Finding a wanted effective hole mass among crystals that contain sulfur

The question is which of 8 crystals that contain sulfur has an effective hole mass of 0.25 mₑ, within 0.01 mₑ. I calculated the effective hole mass for one candidate at a time, with LDA in Quantum ESPRESSO. I took structures that had already been relaxed with PBE.

The band gap of every candidate is already known from earlier calculations. I have listed them below.

| candidate | structure | band gap (eV) |
|---|---|---|
| Ge5Te3SeS | Cm | 0.534 |
| Be2HgS3 | P6_3mc | 0.872 |
| MgZnCdS3 | P3m1 | 1.376 |
| HfSO | P2_13 | 2.745 |
| Pb2SeS | Pmm2 | 0.352 |
| Li4SeS | R-3m | 2.822 |
| CaZnCdS3 | P3m1 | 1.263 |
| ZnBeCdS3 | P3m1 | 1.497 |

For crystals that contain sulfur, earlier results link the two properties. Those with a larger band gap mostly have a larger effective hole mass. I picked candidates on that basis.

1. The first candidate is Li4SeS. Its effective hole mass comes out as 0.62 mₑ.
2. The result is above the target. I moved to a crystal with a smaller band gap, Be2HgS3 with 0.872 eV. It comes out at 0.52 mₑ.
3. Too high, so I picked Pb2SeS, whose band gap is smaller at 0.352 eV. Its result is 0.12 mₑ.
4. The linear estimate from the last two results points to a band gap near 0.521 eV. The closest remaining candidate is Ge5Te3SeS, with 0.534 eV. Its result is 0.25 mₑ.

That settles it, after four runs in total.